### Search among crystals that contain indium for a prescribed effective electron mass

The effective electron mass of 11 crystals that contain indium is computed candidate by candidate at the PW91 level in GPAW until a value of 0.717 mₑ within 0.020 mₑ is obtained.

For each candidate, the minimum direct gap obtained in earlier calculations is summarised in the table below.

| candidate | minimum direct gap (eV) |
|---|---|
| AlIn2N3 (I-4m2) | 0.442 |
| AlIn2P3 (I-4m2) | 1.133 |
| ScInN2 (R-3m) | 2.396 |
| Ba2InAgO4 (P4/mmm) | 1.492 |
| Ca2InAgO4 (P4/mmm) | 1.788 |
| GaInP2 (R3m) | 0.503 |
| InP (zinc blende) | 0.437 |
| Sr2InAgO4 (P4/mmm) | 1.689 |
| AlGaInP3 (Imm2) | 1.335 |
| GaInO3 (R-3) | 1.690 |
| ScAlInN3 (P3m1) | 2.255 |

In previous results for crystals that contain indium, the minimum direct gap and the effective electron mass tend to rise together, so a larger minimum direct gap is taken to indicate a larger effective electron mass when candidates are selected. For ScAlInN3, chosen as the starting candidate, the effective electron mass is found to be 0.540 mₑ. A larger minimum direct gap is sought next because the value is too low, and ScInN2, with a minimum direct gap of 2.396 eV, gives 0.724 mₑ. With this value, the target of 0.717 mₑ is reached, and this crystal was taken as the answer after two runs.